### Which of the crystals of three elements has the wanted cohesive energy

The target was a cohesive energy of 3.970 eV/atom, within 0.100 eV/atom. The candidates were 13 crystals of three elements. I calculated one at a time, with r2SCAN in VASP. The mean atomic mass is already known for every candidate. Here it is:

```
candidate           mean atomic mass (u)
SrCa2O3 (Immm)                        36
CdCN2 (R-3m)                          38
Li9SbAs2 (Immm)                       28
Be4Se3O (P-43m)                       36
MgCdTe2 (P-3m1)                       98
B4AsP3 (Cm)                           26
AlAgSe2 (P3m1)                        73
InAlN2 (P-4m2)                        42
LiAlS2 (I-42d)                        25
ZnGeO3 (R3c)                          37
ZnBeTe2 (R3m)                         82
Al3InP4 (Pmm2)                        40
SnSeS (I2_12_12_1)                    77
```

I chose by mean atomic mass. In earlier results for crystals of three elements, crystals with a higher mean atomic mass mostly have a lower cohesive energy.

I started with SrCa2O3, which gave 5.337 eV/atom. That is too high, so I picked a crystal with a higher mean atomic mass: SnSeS, at 77 u. It gave 3.295 eV/atom. That falls short. A crystal with a lower mean atomic mass should help, so I ran AlAgSe2, whose mean atomic mass is 73 u. It gave 3.524 eV/atom. The result was below the target. So I went to a lower mean atomic mass and chose Al3InP4 (40 u). That gave 3.996 eV/atom. This one fits, so I stopped here.